## Choosing the strain along [110] under uniaxial stress that gives BaO2 (I4/mmm) a target density

The density of BaO2 (I4/mmm) is to be brought to 5.476 g/cm³, within 0.006 g/cm³, by choosing the strain along [110] under uniaxial stress. Calculations use PBE in SIESTA 5.4.2. Only the settings -1.5, 0, +1.5 and +3 % are available for calculation.

Run 1 is at 0 % and gives 5.434 g/cm³. The last result was too low. The relevant physical fact is that stretching a crystal usually lowers its density. Accordingly, -1.5 % was chosen next. This run gave 5.473 g/cm³. This is within the tolerance. The search is complete.